In this exercise, the biaxial strain in the (0001) plane is varied until the in-plane stress of SiC (P3m1) equals −15.1 GPa within 1.0 GPa. The values are calculated with PBEsol using VASP. Runs may be carried out at -2.4, -1.2, +1.2 and +2.4 %, and at no other settings.

The first run, at +2.4 %, gives 13.0 GPa. Because more stretching needs more tensile stress, a result that is too high tells us on which side of the current setting to look. The next run uses −1.2 % and yields −7.5 GPa. From a linear estimate based on the last two runs, the target should be reached at about −2.5 %. The run at −2.4 %, the nearest possible setting, gives −15.8 GPa. This lies within the tolerance of the target, and the search ends here after three runs.